For ZrSnPb2O6 (Amm2), the task is to find the pressure at which the volume per atom comes to 14.09 Å³, give or take 0.06 Å³. The runs were done with r2SCAN in VASP. Keep in mind that we can only run the calculations at 0, 3, 6 and 9 GPa, so the answer has to be one of those settings.

At 6 GPa, the starting point, the result is 13.72 Å³. The current result is too low, and pressure lowers the volume per atom. Putting those two together, the next setting to try was 0 GPa. It gave 14.27 Å³. If the value changed linearly, the target would be reached near 2.0 GPa. So the next run is at 3 GPa, the nearest setting available, giving 13.98 Å³. Neither 0 GPa nor 3 GPa gives a value within the tolerance, although the target of 14.09 Å³ lies between their results and they are adjacent settings. The closest is 3 GPa, with 13.98 Å³. A linear estimate places the target at about 1.9 GPa.

Below are all the runs described above, listed in the order I made them.

| pressure (GPa) | volume per atom (Å³) |
|---|---|
| 6 | 13.72 |
| 0 | 14.27 |
| 3 | 13.98 |